This search looks for the strain along [0001] under uniaxial stress that brings the band gap of InSb (wurtzite) to 0.329 eV within 0.010 eV. All runs use HSE06 in VASP. Runs are possible at -2.4, -1.2, 0, +1.2 and +2.4 % only, so the answer has to be one of these settings.

With the setting at -1.2 %, the first result is 0.418 eV. Since the value is above the target and a single run gives no direction, a second run follows at 0 %, giving 0.334 eV. With this value inside the tolerance, the search stops after two runs.